We're looking through 15 crystals of space group Cm for a maximum zone-centre phonon frequency without LO shift of 242.41 cm⁻¹, with a tolerance of 10.00 cm⁻¹. The maximum zone-centre phonon frequency without LO shift of each candidate is calculated with PBEsol in GPAW as we go.

The table below lists the bulk modulus of each candidate, known from earlier calculations.

```
candidate    bulk modulus (GPa)
Si3GeSnC3                   150
ZnCd3Se4                     53
Al2InBiP2                    64
In4SbAsP2                    55
TaNbP4                      172
AlIn2Sb2P                    54
GaIn3Sb2As2                  52
In4AsP3                      65
Si2Ge3Sn                     71
SiGe3Sn2                     61
Ge3Te2S                      46
Al6As5P                      75
ZnInAgTe3                    47
Ge5Te4S                      45
In6SbAs5                     54
```

Because earlier results for crystals of space group Cm show a higher bulk modulus mostly paired with a higher maximum zone-centre phonon frequency without LO shift, the bulk modulus guides which candidate to try.

The search opens with Ge5Te4S, with a maximum zone-centre phonon frequency without LO shift of 231.02 cm⁻¹.

The result lies below the target. The next candidate therefore has a higher bulk modulus, namely ZnInAgTe3 at 47 GPa, and gives 188.47 cm⁻¹.

So ZnInAgTe3 is a step the wrong way, which tells us there's more to this than the bulk modulus. To bring the value up, SiGe3Sn2 is next, as its bulk modulus is higher (61 GPa). The result is 368.84 cm⁻¹.

A linear estimate from the last two results suggests a bulk modulus of roughly 51 GPa. The nearest remaining candidate is GaIn3Sb2As2, with 52 GPa, and it gives 242.75 cm⁻¹.

So this is the crystal we were looking for.